Target mean nearest-neighbour distance for Ta2VMoC4 (R-3m) and the biaxial strain in the (0001) plane that gets there

The question is at what biaxial strain in the (0001) plane the mean nearest-neighbour distance of Ta2VMoC4 (R-3m) reaches 2.1695 Å, to within 0.0009 Å. It is answered by calculations with PET-OMAD-S in UPET. Only 0, +0.5, +1 and +1.5 % are on offer as run settings.

Starting at 0 %, the result is 2.1593 Å. Because stretching a crystal usually moves its atoms apart, and the current value is too low, +0.5 % is the setting to try next. It gives 2.1635 Å. Drawing a straight line through the last two points puts the target near +1.21 %. We run the nearest available setting, +1 %, and get 2.1679 Å. The change was in the right direction but too small, so +1.5 %, further along, is tried next. It gives 2.1722 Å. No setting hits the target. +1 % and +1.5 % are neighbours and 2.1695 Å lies between their results, but neither is within the tolerance. Closest is +1 % at 2.1679 Å. A straight line between the two reaches 2.1695 Å at about +1.19 %.